We look for a crystal among 11 crystals of space group P3m1 with a density of 6.3 g/cm³. A deviation of up to 0.2 g/cm³ is accepted. Each candidate is calculated separately with VASP at the PBE level.

The table below gives the known mean atomic mass of each candidate.

```
candidate   mean atomic mass (u)
ZnCuO2                     40.23
TaGeC2                     69.40
TiNbC                      50.93
In2CuSn                   102.97
Si2Pb3C3                   89.23
WSnC2                      81.64
K2Pb2CS                    89.44
Sc3AlIn2N6                 39.63
Hg8Te3Se4S                145.97
AgRh2Ru                   103.69
YGaO3                      41.33
```

In earlier results for crystals of space group P3m1, candidates whose mean atomic mass is higher mostly have a density that is higher. We rely on this when choosing. The first candidate is Sc3AlIn2N6. Its density comes out as 4.6 g/cm³. The value falls short. WSnC2 has a higher mean atomic mass, namely 81.64 u. We calculate it and get 9.1 g/cm³. A linear estimate from the last two points suggests a mean atomic mass near 55.50 u. The closest remaining crystal is TiNbC, at 50.93 u. The result is 6.2 g/cm³. This crystal matches the target within the tolerance. The search is done.